**Choice of the share of Mg replaced by Hf for a prescribed density of states near the Fermi level of MgB2 (P6/mmm)**

At which share of Mg replaced by Hf does MgB2 (P6/mmm) attain a density of states near the Fermi level of 0.226 states/eV per atom (tolerance 0.001 states/eV per atom)? This is addressed with PBE calculations performed in SIESTA. Input structures were relaxed with PBEsol in a separate step. Calculations are available only at the following settings: 0, 33.3, 66.7 and 100 %.

The search starts at 100 %, giving 0.088 states/eV per atom. With the first result, obtained at the end of the range, lying below the target, the remaining candidates all lie on one side. 66.7 % follows and yields 0.223 states/eV per atom. The last step moved toward the target but not far enough. The next run, at 33.3 %, gives 0.226 states/eV per atom. This lies within the tolerance, and the search ends.